Calculations with PBEsol in the unnamed plane-wave code are used, one candidate at a time, to find which of 13 crystals that contain titanium reaches a formation energy of -0.4001 eV/atom, allowing 0.1000 eV/atom. Earlier calculations give the mean nearest-neighbour distance of each candidate, as listed in the table below.

| candidate | mean nearest-neighbour distance (Å) |
|---|---|
| TiTa2C3 (I4/mmm) | 2.16 |
| Ti3PtSi4 (Amm2) | 2.56 |
| Ti2NbWSi4 (Pmm2) | 2.61 |
| TiTaN2 (P-3m1) | 2.16 |
| SrTi2SnO6 (Amm2) | 1.97 |
| Na4TiSnO6 (C2) | 2.10 |
| TiSiN (I-4m2) | 1.91 |
| ZrHfTiN3 (Imm2) | 2.19 |
| Ti4CO (I4_1md) | 2.06 |
| TiPdSi2 (Pmmm) | 2.62 |
| Ti6Ta5NbAl12 (I4/mmm) | 2.80 |
| Ti6Si2B (P-62m) | 2.48 |
| ZrHfTi2O8 (Cm) | 1.91 |

Within crystals that contain titanium, previous results suggest that a larger mean nearest-neighbour distance usually comes with a higher formation energy, so the mean nearest-neighbour distance serves as a guide.

The search opens with TiTa2C3, for which the result is -0.8148 eV/atom.

That is too low, so a crystal with a larger mean nearest-neighbour distance is chosen next: ZrHfTiN3, whose mean nearest-neighbour distance is 2.19 Å. It gives -1.8756 eV/atom.

Contrary to the rule of thumb, ZrHfTiN3 took the result further from the target, which shows that the mean nearest-neighbour distance does not decide the matter alone. The search goes on. Since the result lies below the target, the next candidate should have a larger mean nearest-neighbour distance. The crystal Ti2NbWSi4, with 2.61 Å, gives -0.4117 eV/atom.

This meets the target of -0.4001 eV/atom within the tolerance, so this crystal is the match, after three runs.